The question for AlCo (CsCl type) is at which pressure its mean nearest-neighbour distance reaches 2.45 Å, within 0.01 Å. I am answering it with PBE calculations in VASP 6.6.1. For this question I am limited to the settings 0, 5, 10, 15 and 20 GPa, and I cannot place runs between them.

My first calculation was at 0 GPa. The result is 2.47 Å. The value so far was too high. Since pressure usually brings the atoms closer together, I moved to 10 GPa, on the side this points to, and obtained 2.43 Å.

From a straight line through the two most recent points, the target should be near 5.0 GPa. Running at 5 GPa, the closest available setting, gives 2.45 Å. Since this is within the tolerance, no further runs were needed.

I have collected every run mentioned above in the following table, in the order in which I made them.

| pressure (GPa) | mean nearest-neighbour distance (Å) |
|---|---|
| 0 | 2.47 |
| 10 | 2.43 |
| 5 | 2.45 |